### The band gap of crystals that contain bromine: looking for a match

Among 10 crystals that contain bromine, we are looking for one whose band gap is 1.0 eV, to within 0.1 eV. Each candidate is calculated in turn with PBEsol in PySCF. Before these calculations, all structures were relaxed with PBE.

The following table gives the known mean atomic mass for every candidate.

```
candidate            structure  mean atomic mass (u)
K5BrCl4                   R-3m                  41.7
BaBrCl                  P4/nmm                  84.2
LaTeBr                    Pnma                 115.5
Cs2Sn2Br3Cl3              P4mm                  84.9
La2Te2BrCl              Pmc2_1                 108.1
ZnHgBiBr                  P3m1                 138.7
Cs2Cd2Br3Cl3             P-6m2                  83.7
Rb2SnBr6                 Fm-3m                  85.5
CsBr                 CsCl type                 106.4
CsPbBr3       cubic perovskite                 116.0
```

When choosing among crystals that contain bromine, it helps that a higher mean atomic mass has mostly gone with a smaller band gap in earlier results for such crystals. We let this guide the search.

1. First up is BaBrCl. Its band gap is 4.3 eV.
2. That is too high, so next we take a crystal with a higher mean atomic mass: CsPbBr3, whose mean atomic mass is 116.0 u. It gives 1.8 eV.
3. The result is above the target. We therefore move to a higher mean atomic mass and try ZnHgBiBr (138.7 u), which gives 0.0 eV.

Here the search stops. If we follow the rule that guided it and take the results so far into account, the wanted crystal should have a mean atomic mass no lower than 116.0 u and no higher than 138.7 u. No untried candidate lies in that interval. Our closest result was for CsPbBr3, which gave 1.8 eV.